A crystal with a bulk modulus of 142.12 GPa, within 3.00 GPa, was searched for among 9 crystals that contain yttrium. To this end, the bulk modulus was computed with the unnamed code, using PBEsol, for one candidate at a time. Values of the mean nearest-neighbour distance are available from earlier calculations for all candidates and are collected in the following table.

| candidate | structure | mean nearest-neighbour distance (Å) |
|---|---|---|
| Y3Zn2Au | P4/mmm | 3.04 |
| Y2ScCu2AgO6 | C2 | 1.95 |
| Y2O3 | P-3m1 | 2.26 |
| LaYV2O8 | I-4 | 1.84 |
| YScSb | P4/nmm | 3.05 |
| Y2O3 | Pnma | 2.25 |
| Ba3Y2O6 | I4/mmm | 2.27 |
| YSc2In2N5 | P-1 | 2.26 |
| RbY2CuS4 | Cmcm | 2.57 |

Earlier results for crystals that contain yttrium show that those with a larger mean nearest-neighbour distance mostly have a lower bulk modulus. This trend was used to guide the choice of candidates.

1. A value of 58.94 GPa was obtained for the first candidate, RbY2CuS4.
2. The value being below the target, the next candidate was LaYV2O8, which has a smaller mean nearest-neighbour distance (1.84 Å). It gave 143.77 GPa.

This crystal matches the target of 142.12 GPa within the tolerance and was accordingly taken as the result of the search.